Among 14 crystals of four elements, one with a minimum direct gap of 1.377 eV within 0.090 eV is the goal. We compute the minimum direct gap candidate by candidate with TPSS in VASP 6.6.1. All calculations start from structures that r2SCAN had already relaxed. The following table gives the known mean atomic mass of all candidates.

| candidate | structure | mean atomic mass (u) |
|---|---|---|
| AlCoBi2O6 | R3 | 59.99 |
| ScGe3H3S6 | R3m | 35.25 |
| SnPb2Te2Se | P-3m1 | 144.55 |
| MgZnCd2Te4 | Cm | 103.11 |
| Ga2CuAgSe4 | I-4 | 78.34 |
| Ba2MgWO6 | Fm-3m | 57.88 |
| ZrHfTi2O8 | P2 | 41.12 |
| BaSrTi2O6 | P4/mmm | 41.67 |
| SrMg2AsP | P4mm | 48.43 |
| Zn6Te4SeS | P3 | 84.48 |
| Ti2SnPbO6 | P4/mmm | 51.76 |
| CdPbTeS | R3m | 119.82 |
| AlGa3B2N6 | Cm | 28.48 |
| ScTaPb2O6 | P4/mmm | 73.63 |

The search draws on a trend among crystals of four elements: in earlier results, those with a higher mean atomic mass mostly show a smaller minimum direct gap.

1. A calculation for ScTaPb2O6, the first candidate, yields 2.078 eV.
2. Too high, so we pick a crystal with a higher mean atomic mass. The choice is MgZnCd2Te4, at 103.11 u, which gives 1.312 eV.

The search therefore ends with this crystal, after two runs.